Matching a wanted lattice parameter a in Cu2AgSn (F-43m) by changing the pressure

For Cu2AgSn (F-43m), I look for the pressure at which the lattice parameter a comes to 6.2605 Å, within 0.0100 Å, using PW91 in GPAW 26.7.0. I can run the calculations at 0, 4, 8 and 16 GPa and at no other settings.

The first result, at 0 GPa, is 6.4148 Å. The value so far is too high. Since pressure usually shortens the lattice parameters, I move to 4 GPa, which gives 6.3321 Å.

Going by a straight line through the last two points, the target lies at about 7.5 GPa. So I take 8 GPa, the nearest setting, which gives 6.2644 Å. It falls within the tolerance, which ends the search after three runs.